# Reaching a set minimum optical phonon frequency in NaMgAs (P4/nmm) by changing the biaxial strain in the (001) plane

The question is at which biaxial strain in the (001) plane the minimum optical phonon frequency of NaMgAs (P4/nmm) reaches 86 cm⁻¹, within 1 cm⁻¹. We answer it with PBEsol calculations in Quantum ESPRESSO. The available runs are at -2.25, -1.5, -0.75 and 0 % only.

The first calculation is at 0 %, and it gives 83 cm⁻¹.

The first run used a setting at the end of the range. Its result was too low. Only settings on one side remain. The next run uses −1.5 %. It gives 93 cm⁻¹.

The linear estimate from the last two runs is about −0.45 %. The nearest setting we can use is −0.75 %: 88 cm⁻¹.

−0.75 % and 0 % are neighbouring settings, and the target of 86 cm⁻¹ lies between their results. Neither result is within the tolerance, though. The closer one is −0.75 %, at 88 cm⁻¹. A straight line between the two results reaches 86 cm⁻¹ at about −0.45 %.